# The strain along [100] under uniaxial stress at which WMo3Te8 (Pmm2) reaches the wanted minimum direct gap

I looked for the strain along [100] under uniaxial stress at which WMo3Te8 (Pmm2) has a minimum direct gap of 1.288 eV, within 0.010 eV. The runs used HSE06@PBE in GPAW. All crystal structures come from an earlier relaxation with rev-vdW-DF2. We can only run it at -1, 0, +1 and +2 %.

First I tried 0 %. The result was 1.262 eV. That is too low. One run doesn't tell which way to go, so I ran a second one at +1 %. It gave 1.320 eV. Neither 0 % nor +1 % is within the tolerance, though 1.288 eV lies between their results. They are neighbours, so nothing is left to try. The nearer one is 0 %, at 1.262 eV. A linear estimate gives about +0.4 %.